Among 8 crystals that contain gallium, we look for one whose minimum direct gap equals 2.42 eV, within 0.10 eV, calculating one candidate after another with LDA in ABINIT 10.8.3. Earlier calculations give the formation energy of each candidate, as listed below.

```
candidate      structure  formation energy (eV/atom)
Al2GaN3            I-4m2                      -1.447
GaInN2             I-42d                      -0.494
NbGaPt      half-Heusler                      -0.617
GaAlN2              P3m1                      -1.299
GaAlN2                Pm                      -1.301
ScAl2Ga3N6          P31m                      -1.318
Al4GaAs5            Imm2                      -0.443
YSc2Ga2N5           Imm2                      -1.381
```

Earlier results for crystals that contain gallium show that those with a higher formation energy mostly have a smaller minimum direct gap. This guides the choice of the next candidate.

The search begins with Al2GaN3. Its minimum direct gap comes out at 3.49 eV. Too high, so we turn to GaAlN2 (P3m1), whose formation energy of -1.299 eV/atom is higher. It gives 3.15 eV. Since the value is too high, the next choice is NbGaPt, with a higher formation energy of -0.617 eV/atom. The calculation returns 0.46 eV. No untried candidate has formation energy between -1.299 eV/atom and -0.617 eV/atom, which is where the results and the search rule place the wanted crystal. The search therefore ends here. The closest value comes from GaAlN2 (P3m1), with 3.15 eV.